Going through crystals of space group R-3m to match a c-axis lattice thermal conductivity at 300 K

Let's search 11 crystals of space group R-3m for one whose c-axis lattice thermal conductivity at 300 K comes to 10.0 W/(m K), within 0.6 W/(m K), calculating one candidate at a time with PET-OMAD-S in UPET.

The table gives the mean atomic mass for all the candidates, known beforehand.

| candidate | mean atomic mass (u) |
|---|---|
| RbLuSe2 | 104.6 |
| ScGaN2 | 35.7 |
| RbLuTe2 | 128.9 |
| Sc3AlN4 | 27.2 |
| ScAlN2 | 25.0 |
| NaCoO2 | 28.5 |
| LiAlO2 | 16.5 |
| RbLuS2 | 81.1 |
| NaInSe2 | 73.9 |
| GaIn3Cd2O8 | 54.8 |
| CsYSe2 | 94.9 |

Going by earlier results for crystals of space group R-3m, those whose mean atomic mass is higher mostly have a c-axis lattice thermal conductivity at 300 K that is lower. That steers the next pick.

The first candidate is NaCoO2, and it gives 11.0 W/(m K). The result exceeds the target, and the search turns to a higher mean atomic mass. The choice is ScGaN2, at 35.7 u, which yields 9.8 W/(m K). So the search is over, since this crystal is the one being looked for.